# Tuning the band gap of ZnCdO2 (P3m1) by biaxial strain in the (0001) plane

For ZnCdO2 (P3m1), the biaxial strain in the (0001) plane is sought that gives a band gap of 0.44 eV, with a tolerance of 0.01 eV. All runs use r2SCAN in VASP. Structural relaxation preceded these calculations and was done with PBEsol. Only the settings -2, -1, 0, +1 and +2 % are available for the calculations.

Run 1, at 0 %, gives 0.40 eV.
Below target, direction unknown. Second run at +1 %: 0.42 eV.
Drawing a straight line through the two latest results puts the target near +2.0 %, so the next run is at +2 %. It gives 0.44 eV.
The value is within the tolerance, which ends the search after three runs.